Selecting one of the crystals that contain vanadium by its formation energy

One at a time, candidates from 12 crystals that contain vanadium are calculated with PBEsol in GPAW 26.7.0, until one shows a formation energy of -1.9309 eV/atom within 0.0700 eV/atom.

Already available for all candidates is the mean atomic mass, listed here:

| candidate | mean atomic mass (u) |
|---|---|
| TaVS5 (P2/m) | 56.03 |
| VMoSn2O8 (Imm2) | 42.69 |
| VTeO (Cmmm) | 64.85 |
| NbVN2 (Cm) | 42.97 |
| BiVO4 (I4_1/a) | 53.99 |
| HfVSiGe (Pmm2) | 82.54 |
| BaSrV2O6 (P4/mmm) | 42.28 |
| VIr3O6 (R3) | 72.36 |
| Ta4V2C3N3 (P-62m) | 75.31 |
| V2CoRuSi2 (R-3m) | 53.01 |
| VSiGe (I4mm) | 50.55 |
| V2GeSn (P3m1) | 73.31 |

For crystals that contain vanadium, earlier results suggest that the formation energy is mostly higher where the mean atomic mass is higher. The choice of candidates follows this trend.

1. The search starts with Ta4V2C3N3, whose formation energy comes out as -0.7486 eV/atom.
2. The result is above the target. The next candidate, TaVS5, has a lower mean atomic mass of 56.03 u and gives -0.6282 eV/atom.
3. The result for TaVS5 does not follow the rule of thumb and lies further from the target. Other factors besides the mean atomic mass play a part, and the search goes on. To bring the value down, a crystal with a lower mean atomic mass is chosen: VMoSn2O8, at 42.69 u. It gives -1.8968 eV/atom.

With this result the target is met, and the search among the crystals is complete.